**Finding the biaxial strain in the (0001) plane that gives ZnCdSn2O6 (R3) a chosen band gap**

For ZnCdSn2O6 (R3), the task is to locate the biaxial strain in the (0001) plane that gives a band gap of 3.46 eV, with a tolerance of 0.01 eV. The runs are done with PBE0@PBE in GPAW. These calculations start from structures relaxed with PBE, not with the method used for the properties themselves. We cannot choose the setting freely, because runs are possible only at -1, -0.5, 0, +0.5 and +1 %.

The search begins at 0 %, where the value is 3.38 eV. That is too low, and a single run does not show which way to move, so a second run follows at +0.5 %. It gives 3.31 eV. Drawing a straight line through the last two results, we expect the target near −0.57 %. We run the closest available setting, −0.5 %, and obtain 3.43 eV. That step was not large enough, although the direction was correct. At −1 %, further along, the result is 3.46 eV. This is within the tolerance of the target, so the search ends here.

Each run mentioned above appears in the table that follows, in the sequence in which it was carried out.

<table>
<tr><th>strain (%)</th><th>band gap (eV)</th></tr>
<tr><td>0</td><td>3.38</td></tr>
<tr><td>0.5</td><td>3.31</td></tr>
<tr><td>−0.5</td><td>3.43</td></tr>
<tr><td>−1</td><td>3.46</td></tr>
</table>